The aim is to find the biaxial strain in the (0001) plane that brings the volume per atom of BN (R3m) to 8.78 Å³ within 0.03 Å³. We calculate this with LDA in SIESTA 5.4.2. We compute this quantity only at -1, 0, +1 and +2 %.

Starting at 0 %, we obtain a value of 8.42 Å³.

So far the value is too low. The known trend that stretching a crystal usually gives it more volume points toward +1 %, and the run there produces 8.59 Å³.

A linear estimate from the last two runs puts the target near +2.1 %, so we run at +2 %, the closest available setting, and obtain 8.76 Å³.

This result lies within the tolerance, and the search ends.